Here we search 11 crystals that contain silicon for one with a minimum direct gap of 1.1 eV, accepting a deviation of 0.2 eV. The calculations, made one candidate at a time, use B3LYP in PySCF 2.15.1. These calculations start from crystal structures that had been relaxed with PBE.

We already know the mean atomic mass of all candidates. It is listed below.

| candidate | mean atomic mass (u) |
|---|---|
| SiGe (Imm2) | 50.36 |
| Ca3SiO (Pm-3m) | 32.86 |
| HgSiAsN (P3m1) | 79.40 |
| SiGeO4 (F-43m) | 27.45 |
| SiGe (wurtzite) | 50.36 |
| SiGe (Pmma) | 50.36 |
| Si3Ge5 (Cm) | 55.93 |
| SiO2 (Fd-3m) | 20.03 |
| SiGe (zinc blende) | 50.36 |
| SiC (zinc blende) | 20.05 |
| SnSiO4 (F-43m) | 35.13 |

Among crystals that contain silicon, a higher mean atomic mass has mostly gone together with a smaller minimum direct gap in earlier results. This helps us decide which candidate to try next. We begin with SiGeO4. Its minimum direct gap comes out as 6.4 eV. The result lies above the target. We therefore turn to Si3Ge5, which has a higher mean atomic mass of 55.93 u, and obtain 1.2 eV. This crystal therefore meets the target of 1.1 eV, and the search is complete. It took two runs.